The task is to find out at which pressure the lattice parameter a of BN (zinc blende) equals 3.6079 Å, within 0.0009 Å, using calculations with PBEsol in VASP. We can only run the calculations at the following settings: 0, 2, 4 and 6 GPa. Values in between are not available.

We start at 2 GPa and get 3.6016 Å.

The value so far is too low. Since pressure usually shortens the lattice parameters, the next run uses 0 GPa, and it gives 3.6077 Å. This is close enough to 3.6079 Å: 0 GPa gives 3.6077 Å. In total, we made two runs.